## A wanted minimum direct gap and where to find it among crystals of three elements

We now ask which of 11 crystals of three elements has a minimum direct gap of 3.16 eV, within 0.10 eV, calculating the minimum direct gap for one candidate at a time with RPBE in VASP. Before these calculations were made, the crystal structures had been relaxed with a different method, PBEsol.

For each candidate the mean atomic mass is already known, as the following table shows.

| candidate | mean atomic mass (u) |
|---|---|
| Pb5Se4S (I4/mmm) | 138.39 |
| SiSnS4 (C2) | 45.84 |
| YTaO4 (P2_1/c) | 55.64 |
| WSiO5 (Pm) | 41.70 |
| Bi2SeO2 (I4/mmm) | 105.79 |
| SnSiO4 (F-43m) | 35.13 |
| MgGeO3 (Cmcm) | 28.99 |
| ScTaO4 (C2/c) | 48.32 |
| WSiO4 (I4_1md) | 45.99 |
| SnSiO4 (C2) | 35.13 |
| CdHgS2 (Pmn2_1) | 94.28 |

Earlier results for crystals of three elements show that those with a higher mean atomic mass mostly have a smaller minimum direct gap, and this guides our choice among the candidates.

Beginning with Pb5Se4S, we find a minimum direct gap of 0.33 eV.

Since the value is too low, the search turns to a lower mean atomic mass, choosing YTaO4 (55.64 u). It gives 2.87 eV.

If we draw a straight line through the last two results, the target falls at a mean atomic mass of roughly 46.19 u. The closest remaining candidate is WSiO4, at 45.99 u, which yields 0.39 eV.

Contrary to the rule of thumb, WSiO4 took us further from the target, which shows that the mean atomic mass does not decide everything. The search goes on. As the last result is too low, we pick SnSiO4 (F-43m), whose mean atomic mass of 35.13 u is lower, and find 3.06 eV.

That falls within the tolerance, so the search ends here with this crystal after four runs.